**Choice of a crystal with a prescribed band gap from crystals that contain arsenic**

Among 14 crystals that contain arsenic, one with a band gap of 1.297 eV, within 0.070 eV, was sought by calculating candidates in sequence with VASP and B1WC. The structures used here had previously been relaxed with r2SCAN. The following table gives the known mean atomic mass for every candidate.

| candidate | mean atomic mass (u) |
|---|---|
| ZnSiSbAs (I2_12_12_1) | 73 |
| BaMg2As2 (I4/mmm) | 67 |
| Zn2Si2SbAs3 (C2) | 67 |
| In6SbAsP4 (C222) | 84 |
| MgSiAs2 (I-42d) | 51 |
| Cu2Ag4AsPSe8 (C2) | 81 |
| Al3As2N (Cmc2_1) | 41 |
| LiZnAs (half-Heusler) | 49 |
| AlAs (wurtzite) | 51 |
| AlGa4In3As8 (Pm) | 78 |
| ZnSiAs2 (I-42d) | 61 |
| Al6As5N (P31m) | 46 |
| AsNO (Cc) | 35 |
| In3AsP2 (I-4m2) | 80 |

Earlier results show a tendency among crystals that contain arsenic: a higher mean atomic mass mostly goes with a smaller band gap. This served as a guide for the choice.

A first calculation for AsNO gave 3.968 eV.

As the result was above the target, the next candidate needed a higher mean atomic mass. In6SbAsP4, with 84 u, gave 0.742 eV.

A straight line through the last two results put the target at a mean atomic mass of about 76 u. Of the remaining candidates, AlGa4In3As8 came nearest (78 u) and gave 0.660 eV.

Contrary to the rule, AlGa4In3As8 took the value further from the target, which shows that the mean atomic mass alone does not decide. To bring the value up, I chose BaMg2As2, whose mean atomic mass is lower at 67 u. Its result was 1.265 eV.

With this result inside the tolerance, this crystal is the one sought, found after four runs.